For HfWN2 (P-6m2), the thickness of a film with (11-20) faces required for a density of states near the Fermi level of 0.48 states/eV per atom within 0.02 states/eV per atom is located by successive PBE runs in the unnamed code. Calculations are available only at the following settings: 4.4, 5.9, 7.4 and 8.8 Å.

The first run, at 5.9 Å, gives 0.69 states/eV per atom. This is above the target. A second run at 8.8 Å establishes the direction and gives 0.48 states/eV per atom. This meets the target of 0.48 states/eV per atom within tolerance, and the search stops.